Which of 11 crystals that contain carbon has an effective hole mass of 0.655 mₑ, within 0.050 mₑ? We answer this by calculating the effective hole mass with PBE in CP2K, one candidate after the other.

For each candidate, the band gap is already available from earlier calculations. The values are as follows.

| candidate | structure | band gap (eV) |
|---|---|---|
| TiSi4C5 | R3m | 1.1 |
| SiSn3C4 | P-43m | 1.8 |
| ZrSi4C5 | R3m | 0.7 |
| Y3C2I | P-3m1 | 0.3 |
| SnCN2 | R-3m | 0.6 |
| Si6GeC7 | R3m | 1.9 |
| Si6GeC7 | I-4m2 | 1.6 |
| CdCO3 | R-3c | 2.6 |
| HfSi4C5 | R3m | 1.1 |
| TiSi2C3 | I-4m2 | 0.9 |
| Y2C2N4O | C2/c | 3.5 |

For crystals that contain carbon, earlier results suggest that the effective hole mass is mostly larger when the band gap is larger. The choice of candidates follows this trend.

First up is Y2C2N4O, with a result of 1.581 mₑ. Too high, so we choose a smaller band gap. The next candidate is SiSn3C4 (1.8 eV), which gives 0.515 mₑ. The linear estimate from the last two results is a band gap of about 2.0 eV. We take Si6GeC7 (R3m), the nearest candidate left with 1.9 eV, and obtain 0.632 mₑ. Its result is within the tolerance, so the search stops here with this crystal as the answer.